### The biaxial strain in the (100) plane at which ZrTiN2 (P4/mmm) reaches a set density

Runs with PBEsol in the unnamed plane-wave code are used to find the biaxial strain in the (100) plane at which ZrTiN2 (P4/mmm) reaches a density of 6.484 g/cm³. A deviation of up to 0.010 g/cm³ is accepted. Calculations are available only at 0, +0.75, +1.5 and +2.25 %.

The starting point is +1.5 %. There the value is 6.359 g/cm³. A result that is too low calls for a change of setting. The change is chosen because stretching a crystal usually lowers its density. +0.75 % is taken next. It yields 6.424 g/cm³. A linear estimate from the last two runs puts the target near +0.06 %. The closest setting that can be used is 0 %. The run there gives 6.489 g/cm³. This is within the tolerance. The search ends here.